Which of 14 crystals of space group Pm-3m that contain fluorine has a band gap of 5.12 eV, within 0.07 eV? I calculate the band gap with PBEsol in VASP, one candidate at a time.

The formation energy of each candidate is known from earlier calculations and is listed below.

```
candidate  formation energy (eV/atom)
K4H3F                         -0.8389
Rb4ClF3                       -2.4137
Cs3RbF4                       -2.6655
BaSr3F8                       -3.9446
Rb3NaF4                       -2.6037
Na4IF3                        -2.0449
Sr3PbF8                       -3.5655
Rb4BrF3                       -2.3220
SnPb3F8                       -2.3213
Sr3CdF8                       -3.4993
CaCd3F8                       -2.6204
CdPb3F8                       -2.3049
Cs3NaF4                       -2.5559
BaPb3F8                       -2.7504
```

In earlier results for crystals of space group Pm-3m that contain fluorine, the band gap mostly went down when the formation energy went up. This guides the search. The search begins with K4H3F. Its band gap is 3.25 eV. Too low, so I move to a lower formation energy and pick Rb4ClF3 (-2.4137 eV/atom). The result is 5.12 eV. With this crystal the search is complete after two runs.